The question addressed here is at which strain along [010] under uniaxial stress the transverse strain of CuAu2Sn3 (C2/m) reaches -0.467 %, within 0.080 %. It is answered by PBEsol calculations in VASP. Only the settings -2, -1, +1 and +2 % are accessible to the calculations.

The first run, at -2 %, gives 0.817 %.

The current value is too high. It is known that a crystal that is stretched in one direction usually shrinks across it. The search therefore moves to +1 %, which yields -0.424 %.

Since this is within the tolerance, the search terminates here, having required two runs.